The question addressed here was at which pressure the volume per atom of Zr3Ag3Hg2 (Pmm2) would equal 18.7 Å³ to within 0.1 Å³. It was answered with PET-MAD-S 1.6 calculations in UPET. The grid of settings comprised 0, 2, 4 and 8 GPa only.

The first run, at 2 GPa, gave 19.8 Å³.

The run so far had given a value that was too high. The next setting, 4 GPa, was taken on the side indicated because pressure lowers the volume per atom. It yielded 19.4 Å³.

According to a linear estimate based on the last two runs, the target lay at about 7.5 GPa. The next run was therefore made at 8 GPa, giving 18.7 Å³.

The result met the target of 18.7 Å³ within the tolerance, so no further runs were made.

The table below lists the complete set of runs, ordered as they were carried out.

```
pressure (GPa)  volume per atom (Å³)
2                               19.8
4                               19.4
8                               18.7
```